Searching crystals of three elements for a target band gap

This search goes through 9 crystals of three elements looking for a band gap of 4.8 eV, within 0.1 eV. We run HSE06@PBE in GPAW 26.7.0 on one candidate at a time. All geometries come from an earlier relaxation with r2SCAN. The table gives the known mean atomic mass of each candidate.

```
candidate  structure  mean atomic mass (u)
Zn4Se3S           Cm                    66
Si3GeO8         Fmm2                    24
Sn4Se7S           C2                    88
Cs2PdCl6       Fm-3m                    65
BaSi6N8         Imm2                    28
In2CdS4         Ama2                    67
Ba2Cl2O         Cmmm                    72
NaPO3           R-3c                    20
Mg3ZnSe4          Cm                    57
```

Earlier results for crystals of three elements show that those with a higher mean atomic mass mostly have a smaller band gap. We use this to guide the choice.

1. Our first calculation, for Sn4Se7S, gives 2.2 eV.
2. Since we fell short, the next candidate is Mg3ZnSe4, whose mean atomic mass is lower at 57 u. It comes out at 3.1 eV.
3. The result is below the target, so the next pick has a lower mean atomic mass. That is BaSi6N8, with 28 u, and it gives 4.6 eV.
4. Drawing a straight line through the two latest results, the target should sit at a mean atomic mass of roughly 24 u. Among those left, Si3GeO8 is nearest at 24 u. Its result is 6.7 eV.

The search ends here without a match. Going by the results so far and the rule that guided the search, the crystal we want should have a mean atomic mass between 24 u and 28 u, but none of the untried candidates falls in that range. The closest result came from BaSi6N8, at 4.6 eV.